**Locating the biaxial strain in the (11-20) plane that yields the required strain normal to the plane in InAg2Au (P3m1)**

This entry records a search for the biaxial strain in the (11-20) plane that brings the strain normal to the plane of InAg2Au (P3m1) to 2.7 %, with a tolerance of 0.5 %. Each run uses PET-OMat-S in UPET. Runs can be carried out at -2.4, -1.2, +1.2 and +2.4 %, and nowhere in between.

The first run, at -2.4 %, gives 6.0 %. At this stage the result is too high. It is known that a crystal that is stretched in a plane usually gets thinner across it, so the search moved to +1.2 %, which gave -1.9 %. A linear estimate from the last two runs puts the target at roughly -0.9 %. The closest setting available is -1.2 %, and it gives 2.9 %. The result is within the tolerance, and no further runs are needed.